For InAlN2 (R3m), the biaxial strain in the (0001) plane is sought at which the in-plane stress equals 2.38 GPa to within 0.30 GPa. The in-plane stress is calculated with PBEsol using Quantum ESPRESSO 7.5. Calculations could be carried out only at the following settings: -1, -0.5, +0.5 and +1 %.

The first run, at +0.5 %, gave 1.65 GPa.
Since the value so far is too low and more stretching needs more tensile stress, the search continued with +1 %. This run gave 3.24 GPa.
The target of 2.38 GPa is bracketed by the results for +0.5 % and +1 %, which are neighbours among the available settings. Both miss the tolerance, so no setting is accepted. The result for +0.5 % is the closest, at 1.65 GPa. By linear interpolation the target would be reached at about +0.73 %.